### The density across crystals of space group R-3 that contain oxygen: finding a match to a target

We have 10 crystals of space group R-3 that contain oxygen and want one with a density of 7.120 g/cm³, give or take 0.100 g/cm³. The density is obtained from PBEsol calculations in VASP, for one candidate after another.

The candidates and their known mean atomic masses are as follows.

| candidate | mean atomic mass (u) |
|---|---|
| Li2NbSbO6 | 32.45 |
| RbSn2P3O12 | 33.77 |
| ScFeBi2O6 | 61.48 |
| Cd2SiGeO6 | 42.15 |
| Ba2InSbO6 | 60.72 |
| MgMnO3 | 25.45 |
| LaMg2TaO6 | 46.45 |
| MnFeBi2O6 | 62.47 |
| SnPbB2O6 | 44.35 |
| Al6MoO12 | 23.68 |

Among crystals of space group R-3 that contain oxygen, a higher mean atomic mass has mostly gone together with a higher density in earlier results, and we use this to choose. The search begins with Li2NbSbO6, which gives 5.125 g/cm³. Since this falls short, we choose a candidate with a higher mean atomic mass, namely SnPbB2O6 (44.35 u). Its result is 6.087 g/cm³. From a straight line through the last two results, the target should lie at a mean atomic mass of about 57.13 u. Among the remaining crystals, Ba2InSbO6 is closest with 60.72 u. Its result is 7.069 g/cm³. Since the result lies within the tolerance, this is the crystal sought and no further candidates need checking.